Picking a crystal by maximum zone-centre phonon frequency without LO shift among crystals of space group R-3c

Among 12 crystals of space group R-3c, I looked for one with a maximum zone-centre phonon frequency without LO shift of 393.61 cm⁻¹, give or take 20.00 cm⁻¹. Each candidate was calculated separately with PBEsol in the unnamed plane-wave code.

From earlier calculations we already know the bulk modulus of every candidate:

```
candidate  bulk modulus (GPa)
Sc2O3                  186.52
LiNbO3                 152.35
CuAu2Sn3                91.43
CuPd2Sn3               113.34
NbAl5                  111.78
LuScO3                 140.95
Zr3C                   129.85
Y2O3                   146.90
Al2O3                  242.05
Au2PdSn3               100.09
LiBiO3                 116.00
AlInO3                 195.28
```

Looking at earlier results for crystals of space group R-3c, those with a higher bulk modulus tend to have a higher maximum zone-centre phonon frequency without LO shift. I used that to pick candidates. The first calculation is for Al2O3. It gives 730.83 cm⁻¹. That's too high, so next is a crystal with a lower bulk modulus: Sc2O3, at 186.52 GPa. It gives 638.37 cm⁻¹. Since the result is above the target, I picked a crystal with a lower bulk modulus, LuScO3 with 140.95 GPa, and got 618.63 cm⁻¹. Too high. Moving to a lower bulk modulus, the next candidate is Au2PdSn3 (100.09 GPa), which gives 180.82 cm⁻¹. Going by a straight line through the last two results, the target sits at roughly 119.95 GPa in bulk modulus. Next is LiBiO3 (116.00 GPa), the closest match left, at 621.83 cm⁻¹. A straight-line fit to the last two points suggests a bulk modulus of about 107.77 GPa. That makes NbAl5 (111.78 GPa) the best remaining pick, and it comes out at 382.19 cm⁻¹. It's within the tolerance, so this is the one. Total: six runs.